**Candidates for a given mean nearest-neighbour distance among crystals that contain bromine**

It is to be found which of 12 crystals that contain bromine reaches a mean nearest-neighbour distance of 2.4272 Å to within 0.0200 Å. For this, rev-vdW-DF2 calculations in VASP 6.6.1 are run on one candidate at a time.

The following table gives the mean atomic mass, already known, for each candidate.

```
candidate      structure  mean atomic mass (u)
Mn2As3P2BrCl2         Cm                  54.7
MgBr2          CdI2 type                  61.4
SnPbBr6             P312                 100.7
Cu2SBr2             Pmmm                  63.8
Be4IBr6Cl             Pm                  56.5
CuBr2               C2/m                  74.5
CoSBr               Pmmn                  57.0
WMoBi2Br2          P-6m2                 142.9
BiBrO             P4/nmm                 101.6
Ca2SnPBr3         P4/mmm                  67.1
CuBrCl              Imm2                  59.6
TeBr2             rutile                  95.8
```

For crystals that contain bromine, it is known from earlier results that a higher mean atomic mass mostly goes with a larger mean nearest-neighbour distance. Candidates are chosen with this in mind.

A first calculation was made for SnPbBr6, giving 2.7069 Å. The last result lies above the target, which points to a crystal with a lower mean atomic mass. CuBr2, at 74.5 u, produces 2.4256 Å. The target of 2.4272 Å is met by this crystal, so the search is ended here.